I ask at which thickness of a film with (11-20) faces the ionisation energy of Zn2AsBr (R3m) reaches 5.707 eV, within 0.030 eV, and answer it with HSE06 calculations in the unnamed plane-wave code. The structures used here had been relaxed beforehand with LDA, not with the method of the calculations themselves. I can only run calculations at the following settings: 4, 6.1, 8.1 and 10.1 Å.

At 10.1 Å the result is 5.394 eV. The first run used a setting at one end of the available range, and its result was too low. Only the settings on one side of it are left, so I run 8.1 Å next. It gives 5.699 eV. With this value inside the tolerance, the search is complete after two runs.